Biaxial strain in the (001) plane as a route to a target minimum direct gap in MgAl4CdO8 (F-43m)

Calculations with PBE in GPAW are used to find at which biaxial strain in the (001) plane the minimum direct gap of MgAl4CdO8 (F-43m) comes to 3.24 eV, within 0.02 eV. Runs could be performed at -3, -1.5, 0, +1.5 and +3 % and at no other settings.

To begin with, a run at -1.5 % gives 3.53 eV.

With the result too high and no direction yet known, a second run is made at +1.5 %, giving 3.36 eV.

Drawing a straight line through the last two results puts the target near +3.6 %, so the next run is at +3 %, the closest setting available. It gives 3.24 eV.

That result is within the tolerance, and no further runs were needed.